At which biaxial strain in the (001) plane does the density of In4SbAs3 (Amm2) reach 5.695 g/cm³, within 0.010 g/cm³? I answer this with PBEsol+D3 calculations in SIESTA. I can give results for -4.5, -3, -1.5 and 0 % only, since these are the settings at which runs are possible.

I start at 0 %, which gives 5.627 g/cm³. The last result was too low. Since stretching a crystal usually lowers its density, the target lies toward -1.5 %, and that run gave 5.701 g/cm³.

That is close enough to the target of 5.695 g/cm³, and the search ends here. By interpolation between the runs, the value would be exactly 5.695 g/cm³ at about -1.38 %.